Calculations with PBE in VASP 6.6.1 were used to establish the share of P replaced by Nb at which KAg2PS4 (I-42m) attained a density of 3.732 g/cm³, with a tolerance of 0.007 g/cm³. The grid of settings comprised 0, 33.3, 66.7 and 100 % only.

Starting at 0 %, we obtained 3.669 g/cm³. The starting run was made at the end of the available range, and its value was too low. Only settings on one side were left, and 66.7 % was tried next. It gave 3.782 g/cm³.

The straight line through the previous two runs crossed the target at about 37 %. At 33.3 %, the setting nearest to this, the value was 3.736 g/cm³. The value was within the tolerance, and the search was complete after three runs.